The task is to find the biaxial strain in the (0001) plane that brings the density of states near the Fermi level of TiCoSi (P-62m) to 0.484 states/eV per atom, within 0.008 states/eV per atom. Each run uses SCAN in VASP 6.6.1. The calculations use crystal structures relaxed beforehand with another method, PBEsol. Only the settings -4.5, -3, -1.5 and 0 % are available for this search.

At 0 %, the first calculation gives 0.643 states/eV per atom. The first result, from a setting at the end of the range, lies above the target. The remaining settings all lie on one side, and the search picks -3 % from them. This run returns 0.521 states/eV per atom. By a linear estimate from the last two runs, the target lies at about -3.9 %. At the nearest setting, -4.5 %, the result is 0.484 states/eV per atom. This meets the target: -4.5 % gives 0.484 states/eV per atom, after three runs.